Question: what strain along [010] under uniaxial stress gives TiAlBi2O6 (Amm2) a transverse strain of 0.28 %, within 0.05 %? The runs below use PBEsol as implemented in VASP 6.6.1. Runs are available at -2, -1, +1 and +2 % and at no other settings.

My first run is at +1 %. It gives -0.26 %. So far the result is too low. Because a crystal that is stretched in one direction usually shrinks across it, the next run used -2 %. It gives 0.55 %. Drawing a straight line through the last two results puts the target near -1.0 %. At -1 %, the nearest setting, I obtain 0.28 %. This result lies within the tolerance of the target, and I stop after three runs.